We have been determining, by calculation with PBE+D3(BJ) in SIESTA 5.4.2, which shear strain between [001] and [110] gives BaSnO3 (cubic perovskite) a maximum zone-centre phonon frequency without LO shift of 609.81 cm⁻¹ to within 0.40 cm⁻¹. Only the settings 0, +1.2, +2.4 and +3.6 % were available for runs, and no values between them have been computed.

A first run at 0 % yielded 596.51 cm⁻¹. Since the first result was too low and had come from a setting at the edge of the range, every remaining candidate lay on a single side of it. The search moved to +1.2 %, and this run gave 604.31 cm⁻¹. The last two runs, joined by a straight line, point to about +2.0 %. At +2.4 %, the nearest setting we could use, the calculation gave 608.71 cm⁻¹. The last step went in the right direction but not far enough, so we continued further to +3.6 %, which gave 609.66 cm⁻¹. That is close enough to the target of 609.81 cm⁻¹, and no further runs were needed.